### Selecting from crystals that contain caesium by elastic constant C33

Out of 12 crystals that contain caesium, one with an elastic constant C33 of 15.63 GPa is sought, within 2.00 GPa. Each candidate is calculated in turn with PET-OMat-S in UPET. Earlier calculations give the volume per atom for each candidate, as listed below.

```
candidate    structure  volume per atom (Å³)
CsTlICl           P4mm                48.432
Cs2GePbCl6      P4/mmm                34.328
CsLiCl2         P4/nmm                29.529
CsY2AsC           P4mm                34.857
CsV2P2          I4/mmm                23.747
Cs4AgRhC4        P-3m1                30.500
Cs6AsP           P-6m2                49.890
Cs4Ni3HgF12       R-3m                17.868
CsLu2AsC          P4mm                32.750
CsLiBr2         P4/nmm                34.691
CsAlC2O6           R-3                13.547
CsLiBrCl        P4/nmm                32.390
```

For crystals that contain caesium, earlier results show that the elastic constant C33 is mostly lower where the volume per atom is larger. This helps in choosing which candidate to try.

The search starts with CsLiCl2, which gives 29.33 GPa. Too high. The search moves to a larger volume per atom and takes CsLu2AsC (32.750 Å³). Its result is 37.22 GPa. This is against the rule of thumb: CsLu2AsC lies further from the target. Other factors besides the volume per atom matter. The search continues. Since the value is too high, CsY2AsC is chosen next for its larger volume per atom, 34.857 Å³. It gives 32.20 GPa. The value lies above the target, so the next candidate needs a larger volume per atom. CsTlICl, with 48.432 Å³, gives 14.82 GPa. This crystal is the one that was looked for, and the search ends after four runs.